The aim is to identify the biaxial strain in the (001) plane for which ZrHf2TiO8 (P-4m2) exhibits a mean nearest-neighbour distance of 2.0308 Å within 0.0010 Å. The calculations employ PET-OMAD-S as implemented in UPET. Calculations could be carried out only at 0, +0.8, +1.6 and +2.4 %.

A first calculation is made at 0 %, giving 2.0092 Å. The value obtained so far is too low. Since stretching a crystal usually moves its atoms apart, the next run used +1.6 %, which gave 2.0229 Å. A straight line through the last two runs reaches the target at approximately +2.52 %. The nearest available setting, +2.4 %, gives 2.0304 Å. The value thus meets the target of 2.0308 Å within the stated tolerance, and the search ends here after three runs.